Target: volume per atom of 11.49 Å³, tolerance 0.50 Å³. Candidates: 14 crystals of space group I-4m2. Method: CHGNet 0.3.0. Program: the chgnet package. Calculations are made one candidate at a time. Each candidate is listed with its mean atomic mass, which does not need to be calculated.

```
candidate   mean atomic mass (u)
Cd4HgSe5                     105
AlGa2AsP2                     51
Zn2CdS3                       57
MnFeNi2                       57
Zn2CdSeS2                     64
Al3Ga2As5                     60
Ga3As2N                       62
CaCoNiP2                      44
TiSi                          38
Ga3As2P                       65
TiGeO4                        31
La3Ti2N3O4                    52
HfCdAs2O8                     47
InSi                          71
```

Earlier results for crystals of space group I-4m2 show that those with a higher mean atomic mass mostly have a larger volume per atom. This guides the choice of candidates.

Candidate 1: CaCoNiP2. Calculated volume per atom: 14.13 Å³.

The value is too high. TiSi, with its lower mean atomic mass of 38 u, is calculated next and yields 16.20 Å³.

TiSi moves the result in the wrong direction. The rule based on mean atomic mass does not hold in this case, and the search is continued. Since the value exceeds the target, the search moves to a lower mean atomic mass. TiGeO4, at 31 u, gives 11.43 Å³.

This crystal is the one sought, and the search ends.